### Finding the biaxial strain in the (100) plane that gives LaYV2O8 (I-4) a wanted band gap

For LaYV2O8 (I-4), we look for the biaxial strain in the (100) plane that brings the band gap to 5.10 eV, within 0.01 eV. Each setting is calculated with HISS, using the unnamed code. The crystal structures were relaxed beforehand with r2SCAN, a different method from the one used for these values. The available settings are -3, -2, -1 and 0 %. Runs at other values are not possible.

Starting at 0 %, the value comes out as 5.13 eV. Next run: -1 %, which gives 5.10 eV. It was chosen because the first run used a setting at one end of the range and gave too high a value, so all remaining candidates lie on one side. The result falls within the tolerance. No further runs are needed.